### Finding a crystal with a target formation energy among crystals of four elements

The aim was to find, among 8 crystals of four elements, a crystal whose formation energy is −1.64 eV/atom to within 0.06 eV/atom. Each candidate was calculated separately using PBEsol in SIESTA.

Each candidate's mean atomic mass, which was available beforehand, is given below.

```json
[
  {"candidate": "GaInBiSb", "structure": "R3m", "mean atomic mass (u)": 128.8},
  {"candidate": "CsRbSb2O6", "structure": "Fm-3m", "mean atomic mass (u)": 55.8},
  {"candidate": "Bi2Sb2Te5Se", "structure": "Cm", "mean atomic mass (u)": 137.8},
  {"candidate": "AlFeSb2O6", "structure": "C2/m", "mean atomic mass (u)": 42.2},
  {"candidate": "Zr2PdPtSi4", "structure": "Pm", "mean atomic mass (u)": 74.5},
  {"candidate": "TiVW2O8", "structure": "Cmm2", "mean atomic mass (u)": 49.5},
  {"candidate": "Li4InAuSn2", "structure": "R-3m", "mean atomic mass (u)": 72.1},
  {"candidate": "YScInN3", "structure": "Imm2", "mean atomic mass (u)": 48.5}
]
```

The choice of the next candidate is guided by earlier results for crystals of four elements, in which a higher mean atomic mass mostly coincided with a higher formation energy.

For the first candidate, CsRbSb2O6, the formation energy comes out as −1.43 eV/atom.

The value is too high. Moving to a lower mean atomic mass, the next candidate was YScInN3, with 48.5 u, and it gave −1.44 eV/atom.

That is too high, so the next candidate should have a lower mean atomic mass: AlFeSb2O6, at 42.2 u. It gave −1.67 eV/atom.

The result agrees with −1.64 eV/atom, which identifies this crystal as the one sought.